### Search over pressure for a target density of AlP (zinc blende)

At which pressure does the density of AlP (zinc blende) come to 2.403 g/cm³, within 0.009 g/cm³? I used rSCAN calculations in VASP to find out. Only the settings 0, 2, 4, 6 and 8 GPa are open to calculation here.

At 4 GPa, the first run gives 2.452 g/cm³.

So far the value is too high. Since pressure raises the density, I moved to 0 GPa, which gives 2.355 g/cm³.

A straight line through the last two runs reaches the target at about 2.0 GPa. The nearest setting available is 2 GPa, which gives 2.405 g/cm³.

With 2.405 g/cm³ at 2 GPa, the target is met after three runs.